At which share of Cd replaced by Zn does the density of CdSnO2 (Cm) reach 5.833 g/cm³, within 0.020 g/cm³? Calculations with PBEsol in VASP answer this. The choice is limited to 0, 33.3, 66.7 and 100 %, since these are the only settings at which runs can be made.

The search starts at 66.7 %, with a result of 5.730 g/cm³.

This lies below the target. To see which way the value moves, a second run is made at 0 %, which gives 5.948 g/cm³.

The last two results, joined by a straight line, reach the target at about 35 %. A run at 33.3 %, the nearest setting, gives 5.839 g/cm³.

This is close enough to the target to fall within the tolerance, and the search finishes with three runs.